**Selection by minimum direct gap among crystals that contain magnesium**

The search concerns which of 11 crystals that contain magnesium has a minimum direct gap of 1.523 eV to within 0.060 eV. Candidates are evaluated one by one using PBE+D4 in CP2K. The crystal structures were not relaxed in these calculations but taken from a prior relaxation with PBEsol. For every candidate, the mean atomic mass is already available and is listed below.

\begin{tabular}{lrr}
\hline
candidate & structure & mean atomic mass (u) \\
\hline
Mg2HgTe3 & P3m1 & 105 \\
CaMg2As2 & P-3m1 & 48 \\
MgZn2CdO4 & P3m1 & 41 \\
Mg2AlTlCl8 & Cmmm & 47 \\
MgZnCd2Se4 & P3m1 & 79 \\
SrMg2As2 & P-3m1 & 57 \\
BaMg2As2 & P-3m1 & 67 \\
MgZn3O4 & R3m & 36 \\
KLuMgH6 & P3m1 & 27 \\
Mg3Zn5SeS7 & P3m1 & 44 \\
MgCd4Te2Se3 & R3m & 97 \\
\hline
\end{tabular}

Candidates are selected on the basis that, for crystals that contain magnesium, earlier results mostly link a higher mean atomic mass with a smaller minimum direct gap.

MgZnCd2Se4 is calculated first and gives 1.002 eV.

Since this result is too low, a crystal with a lower mean atomic mass is selected next: BaMg2As2, with 67 u, which gives 1.505 eV.

This result is within the tolerance, so this crystal was identified as the one sought.